Target: a density of 2.955 g/cm³, give or take 0.200 g/cm³. Candidates: 11 crystals of space group I4/mmm. Method: PBE in VASP, one crystal per run. The mean atomic mass of every candidate is already known:

```json
[
  {"candidate": "LaLu2N3", "mean atomic mass (u)": 88.48},
  {"candidate": "Li2Zr2O3", "mean atomic mass (u)": 34.90},
  {"candidate": "AgAs2", "mean atomic mass (u)": 85.90},
  {"candidate": "Ho2O", "mean atomic mass (u)": 115.29},
  {"candidate": "IrB3", "mean atomic mass (u)": 56.16},
  {"candidate": "Bi2Cl", "mean atomic mass (u)": 151.14},
  {"candidate": "GaAl3N4", "mean atomic mass (u)": 25.84},
  {"candidate": "Li4GeN2", "mean atomic mass (u)": 18.34},
  {"candidate": "Ga2GeSe2", "mean atomic mass (u)": 74.00},
  {"candidate": "Zn2Ga", "mean atomic mass (u)": 66.83},
  {"candidate": "Co2Te", "mean atomic mass (u)": 81.82}
]
```

For crystals of space group I4/mmm, earlier results point one way: a higher mean atomic mass mostly comes with a higher density. The choice of candidate follows this.

We start with Ga2GeSe2, which gives 5.650 g/cm³.

Too high, so we go to a lower mean atomic mass: Li2Zr2O3 (34.90 u), which gives 4.224 g/cm³.

Since that is too high, we pick a crystal with a lower mean atomic mass, namely Li4GeN2 at 18.34 u. It gives 3.035 g/cm³.

That settles it. This crystal is the one looked for.